The question here is which of 11 films that contain gallium has an ionisation energy of 4.654 eV, within 0.050 eV. The ionisation energy is calculated with PBEsol in GPAW, one candidate at a time.

For each candidate, the band gap from earlier calculations is as follows.

```
candidate           crystal structure                    film  band gap (eV)
AlGaSbAs(11-20)                     –  8 Å, Sb at the surface          0.440
GaInN2(11-20)                    P3m1                  10.1 Å          0.793
GaCuSeS(11-20)                   P3m1                   5.8 Å          0.695
Al2Ga4Sb3As3(010)                  Cm                  18.8 Å          0.274
GaInAsN(11-20)                   P3m1                   7.5 Å          0.604
BaGa2As2(010)                  P2_1/c                   4.9 Å          0.555
Ga6SbAs5(10-10)                  P31m                  12.1 Å          0.979
Ga2Se3(0001)                   P6_122                   9.6 Å          1.200
GaInTe5(100)                      I-4                  15.9 Å          0.905
AlGa3In2As6(10-10)               P31m                   6.1 Å          0.771
GaInS2(100)                    Pmn2_1                   7.5 Å          1.334
```

We rely on a trend seen in earlier results for films that contain gallium. Those with a larger band gap mostly have a higher ionisation energy. Starting with GaInS2(100), we obtain 5.887 eV. The result lies above the target, so the search moves to a smaller band gap. AlGa3In2As6(10-10), at 0.771 eV, gives 5.207 eV. From a linear estimate based on the last two results, the target should lie at a band gap of roughly 0.313 eV. We take Al2Ga4Sb3As3(010), whose band gap of 0.274 eV is nearest, and get 4.683 eV. The search therefore ends with this crystal.